### Identification of a crystal with a given elastic constant C44 from among crystals that contain carbon

Using MACE-MPA-0 in MACE, the elastic constant C44 is calculated for one candidate after another, in order to find which of 12 crystals that contain carbon reaches 124.3 GPa within 4.0 GPa.

The table below lists the formation energy of each candidate, as obtained in earlier calculations.

```
candidate,formation energy (eV/atom)
Ti2WMoC2 (P3m1),-0.50
Zr6AlSiC4 (P-6m2),-0.78
NbVC2 (P4/mmm),-0.46
Fe4C (Pm-3m),0.07
HfTa3P2C2 (P3m1),-0.59
NbC (zinc blende),0.01
NbC (rock salt),-0.55
MoSiC2 (R3m),0.14
Si5Ge5C2 (P3m1),0.31
Ta2Al3C4 (P6_3/mmc),-0.32
HfMoCN (R3m),-0.82
VMoSiC (P3m1),-0.21
```

The choice is guided by earlier results for crystals that contain carbon: where the formation energy is higher, the elastic constant C44 mostly takes a smaller value.

The first crystal calculated is HfTa3P2C2, with a result of 92.3 GPa.

To raise the result, the search moves to a lower formation energy: HfMoCN, with -0.82 eV/atom, gives 130.9 GPa.

The last two results, joined by a straight line, point to a formation energy of about -0.78 eV/atom. The nearest candidate left is Zr6AlSiC4 (-0.78 eV/atom), which gives 121.3 GPa.

The search is thus complete: this crystal meets the requirement within the tolerance.